Search among crystals of space group C2/m that contain oxygen for a given maximum zone-centre phonon frequency without LO shift

The aim was to find which of 10 crystals of space group C2/m that contain oxygen had a maximum zone-centre phonon frequency without LO shift of 909.74 cm⁻¹, within 9.00 cm⁻¹. The maximum zone-centre phonon frequency without LO shift was calculated with PBEsol in the unnamed code, one candidate at a time. Before the search, the mean nearest-neighbour distance of each candidate was known from earlier calculations. The values were these.

| candidate | mean nearest-neighbour distance (Å) |
|---|---|
| LuNbO4 | 1.957 |
| NaLiAl2O4 | 1.988 |
| Lu2Si2O7 | 1.736 |
| Al2Ga2SnO8 | 1.845 |
| BaW2O6 | 1.986 |
| Ca2LaTaO6 | 2.096 |
| Sr2Nb2O7 | 1.961 |
| ThHf2O6 | 2.053 |
| Mg2V2O7 | 1.776 |
| Sr2Sb2S3O2 | 2.322 |

For crystals of space group C2/m that contain oxygen, earlier results showed that the maximum zone-centre phonon frequency without LO shift was mostly lower where the mean nearest-neighbour distance was larger. The search made use of this.

The first candidate was NaLiAl2O4, with a maximum zone-centre phonon frequency without LO shift of 687.51 cm⁻¹. This was too low, so a crystal with a smaller mean nearest-neighbour distance came next: Lu2Si2O7, with 1.736 Å. It gave 1079.67 cm⁻¹. The linear estimate from the last two results pointed to a mean nearest-neighbour distance of about 1.845 Å, and Al2Ga2SnO8, whose mean nearest-neighbour distance was 1.845 Å, came closest of the remaining crystals. It gave 819.78 cm⁻¹. A straight line through the last two results put the target at a mean nearest-neighbour distance of about 1.807 Å. Of the remaining candidates, Mg2V2O7 (1.776 Å) came nearest and gave 911.13 cm⁻¹. With this result, the crystal that had been sought was found after four runs.